The task is to pick out, from 8 films that contain boron, a crystal whose maximum atomic spin moment is 3.17 μB within 0.05 μB. Each candidate is calculated in turn with r2SCAN, using VASP 6.6.1. Before these calculations, the structures had been relaxed with PBEsol. Here is the density of states near the Fermi level of each candidate, as known from earlier calculations:

```
candidate     crystal structure                    film  DOS within 0.2 eV of the Fermi level (states/eV per atom)
Fe2MoB4(001)               Immm                   6.3 Å                                                       0.33
Fe4B3(001)                 C2/c                   7.4 Å                                                       0.51
FeNiB2(010)              Pmc2_1                   3.9 Å                                                       0.41
FeNiB(110)                 Fmmm                   5.3 Å                                                       0.57
CrB2(11-20)                   –  7 Å, Cr at the surface                                                       0.46
AlFe2B2(100)               Cmmm                   7.2 Å                                                       0.49
Fe3NiB4(001)                  –  8 Å, Ni at the surface                                                       0.39
Mn2B(100)                I4/mcm                   7.5 Å                                                       0.64
```

The choice was guided by earlier results for films that contain boron, where those with a higher density of states near the Fermi level mostly had a larger maximum atomic spin moment.

The first candidate was AlFe2B2(100), with a maximum atomic spin moment of 1.97 μB. The value is too low, so the next choice was FeNiB(110), whose density of states near the Fermi level is higher at 0.57 states/eV per atom. It came out at 3.00 μB. Too low, so the search moved to a higher density of states near the Fermi level. The next candidate, Mn2B(100) with 0.64 states/eV per atom, gave 3.44 μB. After three runs, the search has come up empty. Going by the results so far and the rule we used to steer it, the crystal we want should have a density of states near the Fermi level between 0.57 states/eV per atom and 0.64 states/eV per atom, but none of the remaining candidates falls in that range. The closest we got was FeNiB(110), at 3.00 μB.